The goal is the shear strain between [0001] and [11-20] at which Y2O3 (P-3m1) has a mean nearest-neighbour distance of 2.2642 Å, to within 0.0009 Å. Each run uses r2SCAN in the unnamed code. Runs are possible only at 0, +1.8, +3.6 and +5.4 %.

The first setting tried is 0 %. It yields 2.2701 Å.

The result is too high, and the first run sat at the edge of the range. So only one direction is left. Running +1.8 % gives 2.2645 Å. The target is 2.2642 Å, and this result lies within the tolerance. We stop here.